Which of 13 crystals of space group Imm2 has a minimum direct gap of 0.8 eV, within 0.1 eV? Candidates are calculated one by one, using PBE in Quantum ESPRESSO.

Previous calculations provide the formation energy for each candidate, as follows.

| candidate | formation energy (eV/atom) |
|---|---|
| Al4GaAs2P3 | -0.5355 |
| ScSbTeS2 | -0.6951 |
| BaSrTi2O6 | -3.1144 |
| CsTlIF2 | -1.7790 |
| ZrTiPb2O6 | -2.3643 |
| BaHfAl2O6 | -2.8960 |
| CsTlClF2 | -1.9465 |
| BaCaTi2O6 | -3.0816 |
| AlGa3InP5 | -0.4172 |
| In5AsP4 | -0.2393 |
| Al7Sb4P3 | -0.3053 |
| SrCaZr2O6 | -3.2895 |
| Al2Ga3AsP4 | -0.4892 |

Among crystals of space group Imm2, a higher formation energy has generally gone with a smaller minimum direct gap in earlier results, and the search is steered accordingly.

We began with AlGa3InP5, which gives 1.4 eV. The value exceeds the target. We therefore moved to In5AsP4, whose formation energy is higher at -0.2393 eV/atom, and obtained 0.2 eV. The value falls short of the target. We therefore moved to Al7Sb4P3, whose formation energy is lower at -0.3053 eV/atom, and obtained 0.7 eV. This crystal meets the requirement, and no further candidates need checking.